For 8 point defects in crystals that contain tin, the change in volume per atom is computed one by one with GFN1-xTB using tblite, until a value of -1.163 % within 0.200 % is found.

Earlier calculations have given the distance to the site's neighbours for every candidate. These values are collected below.

| candidate | crystal structure | defect | mean distance to neighbours (Å) |
|---|---|---|---|
| SiGe6Sn5 | P3m1 | 5.56% Sb | 2.7593 |
| Si5Sn | Imm2 | 10% Al | 2.4784 |
| Si4Sn | C2/m | 25% Bi | 2.7049 |
| Si3Ge3Sn2 | Cm | 25% As | 2.5685 |
| GeSn4 | C2/m | As-doped, cell of 30 atoms | 2.6483 |
| Ge3Sn | P-6m2 | 12.5% In | 2.6845 |
| Si3Sn | R3m | 25% As | 2.4969 |
| Si5Ge3Sn2 | R3m | 20% Mn | 2.4264 |

For point defects in crystals that contain tin, a larger change in volume per atom has mostly been found together with a larger distance to the site's neighbours in earlier results, and candidates are chosen on this basis. The first crystal calculated is Si5Ge3Sn2 with 20% Mn, with a change in volume per atom of -14.687 %. Too low a value calls for a larger distance to the site's neighbours, and Si4Sn with 25% Bi, with 2.7049 Å, is calculated next, yielding 1.000 %. By a straight line through the last two points, the target lies near a distance to the site's neighbours of 2.6665 Å. Ge3Sn with 12.5% In, with 2.6845 Å, comes closest and gives -1.040 %. The target, -1.163 %, is met by this crystal, which is therefore the one sought.